Matching a target density within crystals of space group Amm2 that contain germanium

We search 12 crystals of space group Amm2 that contain germanium for one with a density of 5.32 g/cm³, within 0.30 g/cm³, and calculate the density with PBEsol in the unnamed plane-wave code for one candidate at a time. For every candidate, the mean atomic mass is known in advance. The table lists it.

```
candidate,mean atomic mass (u)
V2Si3Ge,43
Sr2ZrGeO6,44
Ba2ZrGeO6,53
Ti2Pd3MoGe3,81
Ca2ZrGeO6,34
WMoSi3Ge,73
MgTiGeO5,28
W2SiGe3,102
Ti2TaPd3Ge3,90
ZrHf2GeO8,54
TaWSi2Ge2,94
WGeO5,48
```

For crystals of space group Amm2 that contain germanium, earlier results show that the density mostly rises with the mean atomic mass, with a higher mean atomic mass giving a higher density. This steers the search.

The search begins with Ba2ZrGeO6. Its density is 6.55 g/cm³.

The result is too high, so we move to a crystal with a lower mean atomic mass: V2Si3Ge, with 43 u. It gives 5.53 g/cm³.

With this result the crystal matches 5.32 g/cm³, and the search stops after two runs.